The task is to find a crystal with a longitudinal speed of sound of 4.844 km/s, within 0.060 km/s, among 10 crystals that contain cadmium. Calculations run one by one with Stillinger-Weber in LAMMPS.

Already available for all candidates: the mean atomic mass.

```
candidate    structure  mean atomic mass (u)
Zn3CdSe2S2          Pm                    66
Cd2Hg2Te3Se         Cm                   136
Zn4CdTeSe4         R3m                    82
ZnCd4Se3S2          Cm                    82
Zn2Cd4SeS5        P3m1                    68
Cd7Se2S5           R3m                    79
Zn2Cd2Se3S          Pm                    78
ZnCd3SeS3         Amm2                    72
HgCdSe2            R3m                   118
Cd2SeS           P-4m2                    84
```

The search relies on earlier results for crystals that contain cadmium. In these, the longitudinal speed of sound is mostly lower where the mean atomic mass is higher. Starting candidate: HgCdSe2, with 3.491 km/s. The value is too low, so the search moves to a lower mean atomic mass. Zn2Cd4SeS5 has 68 u, and its result is 5.015 km/s. Drawing a straight line through the last two results gives a mean atomic mass of about 74 u. ZnCd3SeS3, at 72 u, is the nearest candidate left. Its result is 4.876 km/s. The target was 4.844 km/s. This crystal meets it. No further candidates are needed.